Our goal here: a density of 3.070 g/cm³ for SiC (P6_3mc), within 0.020 g/cm³, by choosing the right biaxial strain in the (0001) plane. All runs are done with MS2 in VASP. The settings we are able to run are -3, -1.5, 0, +1.5 and +3 %, and no others.

Starting at 0 %, we obtain 3.232 g/cm³.

We know that stretching a crystal usually lowers its density. With the current value too high, that points towards +1.5 %, and the run there gives 3.146 g/cm³.

Drawing a straight line through the last two results, the target lies near +2.8 %. The nearest available setting, +3 %, gives 3.063 g/cm³.

This value is close enough to the target, and we stop after three runs.